# Finding the biaxial strain in the (10-10) plane that gives MoP (WC type) a chosen maximum zone-centre phonon frequency without LO shift

At what biaxial strain in the (10-10) plane does the maximum zone-centre phonon frequency without LO shift of MoP (WC type) come to 412 cm⁻¹, within 2 cm⁻¹? I answered this with PBE calculations in CP2K. In practice, runs were possible at the following settings and no others: -2, -1, 0, +1 and +2 %.

A first run was made at -2 %, and the result is 422 cm⁻¹.

The first run used the setting at one end of the available range, and the value it gave was too high. This meant that only the settings on one side of it were left to try, so the next run used 0 %, which gave 404 cm⁻¹.

The last two runs, joined by a straight line, point to about -0.9 %. At -1 %, the closest setting to that, the value is 413 cm⁻¹.

This lies close enough to the target of 412 cm⁻¹, and the search was therefore stopped after three runs.

All the calculations mentioned so far are collected in the table below, in chronological order.

```
strain (%)  max. phonon at Γ, no LO shift (cm⁻¹)
-2                                           422
0                                            404
-1                                           413
```